# How the volume per atom of TiVCrN3 (P3m1) depends on biaxial strain in the (10-10) plane: status of the search

For TiVCrN3 (P3m1), I want to know at which biaxial strain in the (10-10) plane the volume per atom equals 9.156 Å³ to within 0.020 Å³. I run VASP 6.6.1 with PBE at a series of settings to find out. I have set up calculations at -1.6, -0.8, 0, +0.8 and +1.6 % only. Settings between these values are not possible.

My first calculation was at 0 %. The result is 9.060 Å³.

The value so far was too low. Since stretching a crystal usually gives it more volume, I moved to +1.6 %, on the side this points to, and obtained 9.257 Å³.

The linear estimate from the last two runs is about +0.78 %. At +0.8 %, the nearest setting I can use, the result is 9.158 Å³.

This meets the target within the tolerance, so I concluded the search after three runs.